At what strain along [010] under uniaxial stress does the density of TiSi2O6 (C2) come to 2.60 g/cm³? A result within 0.01 g/cm³ is accepted, and each run is made with LDA in GPAW. The settings at which a calculation may be performed are restricted to 0, +1.2, +2.4 and +3.6 %.

The first run, at 0 %, gives 2.69 g/cm³.

The next setting is fixed by the observation that stretching a crystal usually lowers its density. As the present value is too high, the run is made at +2.4 %. It gives 2.64 g/cm³.

Drawing a straight line through the two most recent results places the target at about +4.3 %. The calculation is carried out at +3.6 %, the setting closest to this, giving 2.60 g/cm³.

The result agrees with the target within the tolerance, so the search is stopped after three runs.